Adjusting biaxial strain in the (001) plane to reach a set density in W2Se3S (P2/m)

For W2Se3S (P2/m), the biaxial strain in the (001) plane was sought at which the density equalled 9.315 g/cm³ to within 0.020 g/cm³. The runs used PBE+D3(BJ) in GPAW. Runs were possible only at the following settings: -1, 0, +1 and +2 %.

The first run, at 0 %, gave 9.174 g/cm³.

Because stretching a crystal usually lowers its density, a result that was too low indicated which side to search next. The workflow ran −1 % and obtained 9.325 g/cm³.

With the result within the tolerance around the target of 9.315 g/cm³, the search was complete after two runs.